At which pressure does the density of HfWMoN3 (Imm2) reach 12.62 g/cm³, within 0.02 g/cm³? Calculations with r2SCAN in the unnamed plane-wave code answer this. Runs could be performed at 0, 2.5, 5 and 7.5 GPa and at no other settings.

At 0 GPa, the first run yields 12.40 g/cm³. Here the value was too low, and pressure raises the density. The next setting chosen on that basis was 2.5 GPa, giving 12.51 g/cm³. On a straight line through the two latest results, the target falls at about 5.0 GPa, and the run at 5 GPa, the nearest available setting, gives 12.62 g/cm³. Since this is within the tolerance of the target value, the search was complete after three runs.